**Finding the share of Sn replaced by Pb that gives CsSnI3 (P4/mbm) a chosen band gap**

The question here is which share of Sn replaced by Pb sets the band gap of CsSnI3 (P4/mbm) to 1.242 eV, within 0.040 eV, and we answer it with PBE calculations in CP2K. Calculations are possible at 0, 25, 50, 75 and 100 % and at no intermediate or further settings.

Our first run uses 50 % and returns 1.042 eV. The result falls short of the target, but one run alone does not indicate the direction. A second run at 75 % gives 1.264 eV. With this value inside the tolerance, no further run is needed. Between the runs, the value of exactly 1.242 eV corresponds to about 72.5 %.